At what biaxial strain in its plane does the band gap of TlI (single layer) come to 2.761 eV (within 0.005 eV)? To find out, we ran WC calculations in FLEUR. All geometries were relaxed with PBE beforehand. The available settings are 0, +0.5, +1 and +2 %, and no others can be run.

At 0 %, the first calculation gives 2.659 eV. The first run already used the setting at one end of the range, and the result came out too low. That leaves only the settings on one side, so the next run uses +0.5 %, which gives 2.687 eV.

A linear estimate from the last two runs gives about +1.82 %. The nearest setting we can use is +2 %, and it gives 2.761 eV. This is close enough to the target of 2.761 eV, which ends the search after three runs.